**Matching a target density within a set of crystals that contain oxygen**

Target: a density of 3.56 g/cm³, within 0.10 g/cm³, among 12 crystals that contain oxygen. Candidates are calculated one at a time with PBE+D3(BJ) in the unnamed plane-wave code. Candidates, with mean atomic mass as already known:

```
candidate   structure  mean atomic mass (u)
NiO2             C2/m                 30.23
WBrCl3O            P1                 64.35
SnO            Pmn2_1                 67.35
BaO         rock salt                 76.66
SnO2             Pa-3                 50.24
LaTaNO2          Imma                 73.17
SnO                C2                 67.35
LiNbO3            R3c                 29.57
Cs2Mo2PbO8       R-3m                 60.99
Al2O3            Pmm2                 20.39
TiO2             Pbcn                 26.62
PbHNO4             P1                 40.89
```

Earlier results for crystals that contain oxygen show that those with a higher mean atomic mass mostly have a higher density. This guides the choice of candidates.

Starting with LaTaNO2, the calculation gives 9.25 g/cm³. Too high. Next is Al2O3, with the lower mean atomic mass of 20.39 u, giving 3.52 g/cm³. This crystal satisfies the search for 3.56 g/cm³. Total: two runs.